This entry looks for a minimum direct gap of 3.668 eV, to within 0.100 eV, among 12 crystals of space group Immm, calculating one candidate at a time with HSE06@PBE in GPAW 26.7.0. For the structures, a prior PBEsol relaxation was used. Already available for every candidate is the mean atomic mass, listed here.

```
candidate  mean atomic mass (u)
ZnCd2F6                    44.9
Mg2CdO3                    34.8
Zr2HfO6                    50.8
Na5Br2Cl3                  38.1
Cs2PtS2                   105.0
K2PtS2                     67.5
Hf2GeSnO8                  56.4
Ag5Br2Cl3                  80.6
Rb2PtS2                    86.0
K3Na2Cl5                   34.1
Pb5SeS4                   124.3
Y4InN5                     54.0
```

Among crystals of space group Immm, a higher mean atomic mass has mostly gone with a smaller minimum direct gap in earlier results, so the choice is made with that in mind.

Starting with Hf2GeSnO8, the result is 3.808 eV. Above target, so the next pick is Ag5Br2Cl3, whose mean atomic mass, 80.6 u, is higher. Result: 2.249 eV. With the value too low, K2PtS2 comes next for its lower mean atomic mass of 67.5 u, and it gives 3.078 eV. Search closed without a result. The target was 3.668 eV, and from the completed runs and the search rule the mean atomic mass needed falls between 56.4 u and 67.5 u. For the candidates still untried, every mean atomic mass lies outside that range. Hf2GeSnO8's result of 3.808 eV came closest.